Among 14 films with (11-20) faces that contain arsenic, a crystal is sought whose electron affinity is 3.85 eV ± 0.04 eV. Candidates are calculated one by one with HSE06 in VASP 6.6.1. All calculations use structures previously relaxed with PBEsol. Known band gap of the candidates (earlier calculations):

```
candidate          crystal structure    film  band gap (eV)
AlInAsP(11-20)                  P3m1   8.2 Å            2.3
Ga3SbAsP(11-20)                 P3m1   8.1 Å            1.5
AlGa2As3(11-20)                 P3m1   8.0 Å            1.7
B2SbAs(11-20)                    R3m   7.1 Å            1.1
Al3Sb2As(11-20)                 P3m1   8.5 Å            1.4
AlGa2BAs4(11-20)                P3m1   9.6 Å            1.5
Al2SbAs(11-20)                   R3m  12.6 Å            1.3
Cd2AsCl(11-20)                  P3m1   4.4 Å            2.6
Al2AsP(11-20)                    R3m  17.8 Å            1.6
Mg2AsCl(11-20)                   R3m   4.4 Å            2.4
GaTlAsP(11-20)                   R3m   4.1 Å            1.9
AlIn2Sb2As(11-20)               P3m1   8.9 Å            1.4
Ga2InAs2P(11-20)                P3m1   6.1 Å            1.0
Al5SbAs4(11-20)                  R3m   8.2 Å            1.5
```

Earlier results for films with (11-20) faces that contain arsenic show that those with a larger band gap mostly have a smaller electron affinity. This guides the choice of the next candidate. The first run, on Al2SbAs(11-20), yields 4.10 eV. Since the value lies above the target, Al2AsP(11-20) is chosen for its larger band gap of 1.6 eV. It yields 4.28 eV. Contrary to the guide, Al2AsP(11-20) moves the result away from the target. The band gap is therefore not the only factor, and the search goes on. Since the value lies above the target, AlInAsP(11-20) is chosen for its larger band gap of 2.3 eV. It yields 3.54 eV. A straight line through the last two results puts the target at a band gap of about 2.0 eV. Of the crystals left, GaTlAsP(11-20) comes nearest, with 1.9 eV, and gives 3.67 eV. The result falls short of the target. The next candidate has a smaller band gap: AlGa2As3(11-20) (1.7 eV), giving 3.86 eV. This is the crystal sought. The search is complete after five runs.